## Finding the biaxial strain in the plane normal to [001] that gives GeO2 (rutile) a chosen band gap

Which biaxial strain in the plane normal to [001] yields a band gap of 2.32 eV (within 0.06 eV) for GeO2 (rutile)? We answer with r2SCAN calculations in the unnamed code. The set of possible settings consists of -2.06, -0.81, -0.37, 0, +0.3 and +4.66 % and nothing in between.

We begin with 0 %. The result is 2.51 eV. That is too high, and one run does not show which way to go, so we try -2.06 %. It gives 2.76 eV. A linear estimate puts the target at about +1.57 %. The closest available setting is +0.3 %, which yields 2.48 eV. The value approaches the target without reaching it, so we run at +4.66 %. The result is 2.20 eV. Neither +0.3 % nor +4.66 % gives a result within the tolerance, although the target 2.32 eV lies between them and no setting exists in between. The best available choice is +4.66 %, with 2.20 eV. A linear estimate puts the target near +2.79 %.